At which share of Cr replaced by Co does CrSBr (single layer) have a maximum atomic spin moment of 2.900 μB? A deviation of up to 0.007 μB is accepted. The search uses PBE calculations run in SIESTA. The set of accessible settings is limited to 0, 25, 50 and 75 %.

The first setting is 75 %. It yields 2.739 μB. Run 1 used the outermost setting. The value was below the target. Settings past this end do not exist. The search therefore continues inward with 25 %. This run gives 2.883 μB.

The result moved toward the target but did not reach it. So the search continues to 0 %. It gives 2.918 μB. Between 0 % and 25 % there is no further setting. Their results enclose the target of 2.900 μB. Each result is outside the tolerance. The nearest is 25 %. It gives 2.883 μB. The target would be reached at about 13 % on a straight line.

Every run described above appears in the next table. The order matches the order of the calculations.

| share replaced (%) | max. spin moment of an atom (μB) |
|---|---|
| 75 | 2.739 |
| 25 | 2.883 |
| 0 | 2.918 |